Which strain along the line at right angles to a shortest lattice vector under uniaxial stress gives the wanted mean nearest-neighbour distance for TaMoSe4 (single layer)

I look for the strain along the line at right angles to a shortest lattice vector under uniaxial stress that gives TaMoSe4 (single layer) a mean nearest-neighbour distance of 2.566 Å, within 0.001 Å. Method: PET-OMat-S, run in UPET 0.3.1. My choice is limited to -2, -1, 0, +1 and +2 %.

I start at 0 %. It gives 2.570 Å. Current result: too high. Because stretching a crystal usually moves its atoms apart, the next setting is -2 %. It gives 2.562 Å.

Drawing a straight line through the last two results, I expect the target at about -1.0 %. At -1 %, the nearest setting, the result is 2.566 Å. That meets the target of 2.566 Å, and I end the search.

All runs described above are listed below in the order I made them.

```
strain (%)	mean nearest-neighbour distance (Å)
0	2.570
-2	2.562
-1	2.566
```